The question here is at which biaxial strain in the (0001) plane the strain normal to the plane of Ti4C3N (R-3m) reaches 1.283 %, within 0.100 %. Calculations with PBEsol in VASP answer it. One thing to be aware of is that the setting cannot be varied freely. Runs are possible at -2.4, -1.2, +1.2 and +2.4 % and at no other values.

I started at +2.4 %, which gives −1.196 %. The current result is too low, and a crystal that is stretched in a plane usually gets thinner across it. Putting those two together, the next setting to try was +1.2 %. It gave −0.605 %.

A straight line through the last two runs reaches the target at about −2.6 %. The nearest setting available is −2.4 %, which gives 1.301 %. That is close enough to 1.283 %, so no further runs were needed.